For MgZnO2 (P3m1), the thickness of a film with (11-20) faces is sought at which the electron affinity equals 3.63 eV within 0.01 eV. The search uses PBE as implemented in GPAW 26.7.0. Runs may be carried out at 4.9, 6.6, 8.2 and 9.9 Å, and at no other settings.

Run one is made at 4.9 Å and gives 3.48 eV.

Next is 8.2 Å, which gives 3.63 eV. It was chosen because the first run, at an extreme of the range, gave a value below the target, so only one side of the range was left to search.

This falls within tolerance, so the search is complete after two runs.